### Mean nearest-neighbour distance among crystals that contain bismuth

The question addressed here is which of 10 crystals that contain bismuth has a mean nearest-neighbour distance of 2.04 Å, within 0.04 Å. The mean nearest-neighbour distance is calculated for one candidate at a time with PBEsol in VASP 6.6.1.

The following table lists the candidates together with their mean atomic mass, which is already known.

```
candidate             mean atomic mass (u)
In4BiSbP2 (Pm)                       106.5
AuBiS4 (P2/m)                         89.0
AlBi3O6 (R3)                          75.0
Lu2BiP (R-3m)                        147.5
LaFe2BiO6 (R3)                        55.6
Ga2In2Bi3As (Pmm2)                   133.9
CsRbAgBiBr6 (P4mm)                   101.5
NaBi (P4/mmm)                        116.0
Fe2BiAsO6 (R3)                        49.2
Gd2Bi4IClO8 (I4/mmm)                  90.0
```

For crystals that contain bismuth, the mean atomic mass and the mean nearest-neighbour distance have been found to rise together in most cases, which informs the selection of the next candidate. Starting with CsRbAgBiBr6, the calculated mean nearest-neighbour distance amounts to 2.96 Å. Since the value exceeds the target, the search turns to a crystal with a lower mean atomic mass, namely Fe2BiAsO6 (49.2 u). The result is 1.92 Å. Joining the last two results by a straight line indicates a mean atomic mass of roughly 55.2 u for the target. The nearest remaining candidate is LaFe2BiO6 (55.6 u), which gives 2.02 Å. Accordingly, this is the crystal sought, and no further candidates need to be examined.